This example shows how to search for the biaxial strain in the (001) plane that brings the band gap of ZnBeTeS (Cm) to 1.83 eV, within 0.02 eV. Each run is an r2SCAN calculation in GPAW 26.7.0. Only the following settings are available for the runs: -1.6, -0.8, 0, +0.8 and +1.6 %.

A first run at +0.8 % returns 2.20 eV. This is above the target. To see which way to move, we need a second run, so we try 0 % and get 2.13 eV.

The last step went the right way but not far enough, so we go further, to −0.8 %. This gives 1.98 eV. If we draw a straight line through the last two results, it meets the target at roughly −1.60 %. We therefore run at −1.6 %, the closest available setting, and get 1.83 eV. That falls within the tolerance, and the search is complete.

The table below lists every run described above, in the order in which they were carried out.

```
strain (%),band gap (eV)
0.8,2.20
0,2.13
-0.8,1.98
-1.6,1.83
```